At which biaxial strain in the (11-20) plane does the volume per atom of SiGe (wurtzite) reach 21.837 Å³, within 0.080 Å³? Calculations with LDA in SIESTA answer this. Calculations can be run at -2.4, -1.2, 0, +1.2 and +2.4 % and at no other settings.

The search starts at 0 % with a result of 21.173 Å³. It is known that stretching a crystal usually gives it more volume. As the value so far is too low, +2.4 % is chosen next and yields 21.998 Å³. The target lies between the results at 0 % and +2.4 %, so the next run is at +1.2 %, between them. It gives 21.577 Å³. The results for +1.2 % and +2.4 % bracket 21.837 Å³, and no setting lies between them. Both miss the tolerance. +2.4 % is the closer, at 21.998 Å³. A straight line through the two results crosses the target at about +1.9 %.